**The density of Ba2Pd5Pt5 (Cmmm) as a function of the biaxial strain in the (001) plane**

The aim here is to find the biaxial strain in the (001) plane at which Ba2Pd5Pt5 (Cmmm) has a density of 13.33 g/cm³, to within 0.02 g/cm³, using PBEsol in Quantum ESPRESSO 7.5. The choice is restricted to the settings -2.25, -1.5, -0.75 and 0 %, since runs are possible at these values only.

The first run, at 0 %, gives 13.19 g/cm³.
So far the value is too low. Since stretching a crystal usually lowers its density, the next run moves to the side that this points to, with -0.75 %, and gives 13.32 g/cm³.
With the result inside the tolerance around the target of 13.33 g/cm³, the search is complete.